For HfNbCrN3 (P3m1), the question is which thickness of a film with (11-20) faces brings the surface energy to 2.100 J/m², within 0.010 J/m². Runs with MACE-MPA-0 in MACE settle it. We are restricted to the settings 4.8, 6.3, 7.9 and 9.5 Å, since these are the only ones for which calculations can be run.

Starting at 4.8 Å, we find 2.236 J/m².

A value that is too high at the very edge of the range leaves only one side to search. Of the settings on that side, 6.3 Å comes next. It gives 2.093 J/m². The result meets the target of 2.100 J/m² within the tolerance, which ends the search after two runs.